Search over strain along [111] under uniaxial stress for a target magnetocrystalline anisotropy per volume in Fe (bcc)

Goal: find the strain along [111] under uniaxial stress at which the magnetocrystalline anisotropy per volume of Fe (bcc) reaches -0.049 MJ/m³, within 0.007 MJ/m³. We run PBEsol calculations in VASP. The setup allows runs at -2.4, -1.6, -0.8 and 0 % and at no other settings.

Starting point 0 %. Result: 0.000 MJ/m³.

Since the first run already uses an extreme setting and its value is too high, the search can only move one way. −0.8 % is next and gives -0.047 MJ/m³.

This meets the target of -0.049 MJ/m³, so no further runs are needed.